**Biaxial strain in the (001) plane and the density of states near the Fermi level of TiMo (Cmmm)**

Calculations with AM05, performed in SIESTA, are used to determine the biaxial strain in the (001) plane at which TiMo (Cmmm) attains a density of states near the Fermi level of 1.247 states/eV per atom, within 0.006 states/eV per atom. Runs are restricted to the settings -1, -0.5, 0, +0.5 and +1 %.

A first calculation at 0 % gives a value of 1.187 states/eV per atom.

This value is too low, and a single run does not show which way to go. A second run is therefore made at +1 %, giving 1.136 states/eV per atom.

A linear estimate from the last two runs places the target near −1.18 %. The closest available setting is −1 %, which gives 1.250 states/eV per atom.

This result lies within the tolerance, and the search ended.